At which biaxial strain in its plane does the density of states near the Fermi level of ReMoS4 (single layer) reach 0.483 states/eV per atom, within 0.007 states/eV per atom? I ran LDA calculations in VASP to find out. For this check, the available settings are -3, -1.5, 0, +1.5 and +3 %, so the answer has to come from one of those.

At +1.5 % the result is 0.530 states/eV per atom. The value is above the target, but one run says nothing about the slope. A second run at +3 % gives 0.577 states/eV per atom. The last two runs, joined by a straight line, hit the target at roughly 0.0 %. 0 % is the nearest setting I can use, and it gives 0.486 states/eV per atom. Good enough. The search ends here, after three runs in total.